Controlling the volume per atom of CuBS2 (I-42d) through the biaxial strain in the (001) plane

The question addressed here was at which biaxial strain in the (001) plane the volume per atom of CuBS2 (I-42d) would equal 14.300 Å³ to within 0.009 Å³. It was answered with MACE-MPA-0 calculations in MACE. The grid of settings comprised -0.5, 0, +0.5 and +1 % only.

The initial setting was −0.5 %, giving 14.247 Å³.
The run so far had given a value that was too low. The next setting, +0.5 %, was taken on the side indicated because stretching a crystal usually gives it more volume. It yielded 14.362 Å³.
According to a linear estimate based on the last two runs, the target lay at about −0.04 %. The next run was therefore made at 0 %, giving 14.304 Å³.
The value was within the tolerance, and the search was complete after three runs.